This part of the work searches over pressure for Sc3Si2N3O4 (I-4m2) until its lattice parameter c matches 18.408 Å to within 0.010 Å, using MACE-MPA-0 calculations in MACE. Runs are only possible at 0, 2.5, 5, 7.5 and 10 GPa.

We started at 5 GPa and got 18.538 Å. So far the result is too high. Since pressure usually shortens the lattice parameters, we moved to 7.5 GPa next, and that gave 18.472 Å.

Following a straight line through the last two runs, the target should be near 9.9 GPa. At 10 GPa, the nearest setting available, we get 18.409 Å. The target is reached at 10 GPa, with a result of 18.409 Å. In all, the search needed three runs.